### Pressure needed to reach a target lattice parameter c for ZrHfSnS6 (P3m1)

For ZrHfSnS6 (P3m1), runs with PBE in VASP 6.6.1 search for the pressure that brings the lattice parameter c to 11.0119 Å, within 0.0300 Å. Sampling is restricted to 0, 2, 4, 6 and 8 GPa, with nothing in between.

With 2 GPa as the starting point, the value is 11.1765 Å. Next is 4 GPa, chosen because pressure usually shortens the lattice parameters and the value so far is too high. It gives 11.0253 Å. This falls within the tolerance, so the search for 11.0119 Å ends with two runs.